For ZnSiN2 (Pna2_1), the goal is a band gap of 4.49 eV, with a tolerance of 0.01 eV. The setting to vary is the shear strain between [010] and [001], and each run is an HSE06@PBE calculation in GPAW. Before these calculations, the crystal structures were relaxed with PBE. The available runs cover 0, +2.25, +4.5 and +6.75 % and nothing in between.

Starting from 0 %, the calculation gives 4.66 eV. The search began at one boundary of the settings, where the value proved too high. Moving to the only side left, it tries +4.5 % and finds 4.56 eV. Drawing a straight line through the last two points puts the target near +7.6 %. The closest setting we can use is +6.75 %, and it yields 4.49 eV. With the target reached within the tolerance, no further runs are needed. In total the search took three runs.